The target is a lattice parameter a of 4.5087 Å for Cd4Te3Se (R3m), within 0.0100 Å. The setting to vary is pressure. Each run uses PBE in VASP 6.6.1. The settings at which a calculation may be performed are restricted to 0, 2, 4 and 6 GPa.

A first calculation at 0 GPa gives 4.6103 Å. So far the result was too high. It is known that pressure usually shortens the lattice parameters. That pointed to 2 GPa as the next setting. The run gave 4.5369 Å. Progress, but not enough. The next run goes further, to 4 GPa. The result is 4.4778 Å. The available settings cannot reach 4.5087 Å. The target lies between the results of the neighbours 2 GPa and 4 GPa. Each result is outside the tolerance. The nearer one belongs to 2 GPa: 4.5369 Å. On a straight line, the target would be reached at about 3.0 GPa.